Which of 11 crystals of space group I-4m2 has an elastic constant C33 of 461.1 GPa, within 20.0 GPa? We calculate the elastic constant C33 one candidate at a time with PBEsol in VASP 6.6.1. Known values of the mean nearest-neighbour distance, taken from earlier calculations, are given for all candidates in the table.

```
candidate   mean nearest-neighbour distance (Å)
AlIn2N3                                    2.04
Mg3Be2Se4S                                 2.38
Hg5SeS4                                    2.56
Zn2HgS3                                    2.36
Hg3Te2Se                                   2.75
AlB2AsP2                                   2.08
Hf2TiTaN4                                  2.19
AlGa2As3                                   2.45
AlGa4As4P                                  2.43
In2BP3                                     2.30
Hf2SiGeO8                                  1.76
```

The choice is guided by earlier results for crystals of space group I-4m2: where the mean nearest-neighbour distance is larger, the elastic constant C33 is mostly lower.

The first candidate is Hg5SeS4, with an elastic constant C33 of 68.2 GPa. Below target, so we choose a smaller mean nearest-neighbour distance. AlIn2N3 (2.04 Å) gives 202.8 GPa. The value lies below the target. Next is Hf2SiGeO8, whose mean nearest-neighbour distance of 1.76 Å is smaller, and it gives 474.7 GPa. The search is therefore over: this crystal meets 461.1 GPa.